### Crystals of space group P-3m1 that contain nitrogen with a target density: a computational search

Among 10 crystals of space group P-3m1 that contain nitrogen, we seek one with a density of 6.29 g/cm³ within 0.30 g/cm³. The density is calculated for one candidate at a time with r2SCAN in the unnamed plane-wave code.

Known values of mean atomic mass for the candidates are given below.

\begin{tabular}{lr}
\hline
candidate & mean atomic mass (u) \\
\hline
Zr3Mo3C2N4 & 53 \\
MgZn2N2 & 37 \\
Hf2CN & 96 \\
CrWN2 & 66 \\
Hf3C2N & 96 \\
Sc5GaN6 & 32 \\
Nb4Si2CN & 57 \\
Zr2SiN3 & 42 \\
Al2InN3 & 35 \\
Ti2NbN3 & 38 \\
\hline
\end{tabular}

As earlier results for crystals of space group P-3m1 that contain nitrogen show, candidates whose mean atomic mass is higher usually have a density that is higher as well. The search is steered by this trend.

The first candidate is MgZn2N2, with a calculated density of 5.60 g/cm³. This result is too low, so a crystal with a higher mean atomic mass is chosen next: Ti2NbN3, with a mean atomic mass of 38 u. It gives 6.45 g/cm³. With this result, the desired crystal has been found after two runs in total.